## Finding the wanted elastic constant C44 among crystals of space group P3m1

We search 10 crystals of space group P3m1 for an elastic constant C44 of 100.0 GPa, with a tolerance of 3.0 GPa. Candidates are calculated one by one using SevenNet-l3i5 in SevenNet 0.13.0. For each candidate the volume per atom is already known from previous calculations, as shown below.

```
candidate   volume per atom (Å³)
LuYSc2O6                  12.332
ZrHfTiN3                  11.233
Ta2VCN2                   10.383
Ti2NbMoN4                 10.512
ZrMo3CN3                  10.798
Al3AsP2                   21.592
TaSi7Ge4C4                15.118
TaV2MoCN3                  9.909
AlCoCuIr                  13.020
NbMo3CN3                  10.562
```

The search is guided by earlier results for crystals of space group P3m1: where the volume per atom is larger, the elastic constant C44 is mostly lower.

We start with NbMo3CN3 and obtain an elastic constant C44 of 89.9 GPa.

This is too low, so the next candidate has a smaller volume per atom: TaV2MoCN3, with 9.909 Å³. It gives 100.2 GPa.

With this result the target of 100.0 GPa is met, and the search among the crystals is complete.